## How I found the pressure for a chosen lattice parameter a in CdHgSeS (R3m)

At what pressure does CdHgSeS (R3m) reach a lattice parameter a of 4.15 Å, within 0.01 Å? I worked it out with PBEsol calculations in VASP. Keep in mind that I can only compute at 0, 1, 2 and 4 GPa.

My first run was at 0 GPa, which gives 4.23 Å.

The result so far is too high, and pressure usually shortens the lattice parameters. That points to 2 GPa, and the run there gave 4.19 Å.

A linear estimate from the last two runs gives roughly 4.0 GPa, so the next run was at 4 GPa, the closest I can do, with 4.15 Å.

Since this is within the tolerance, I ended the search here.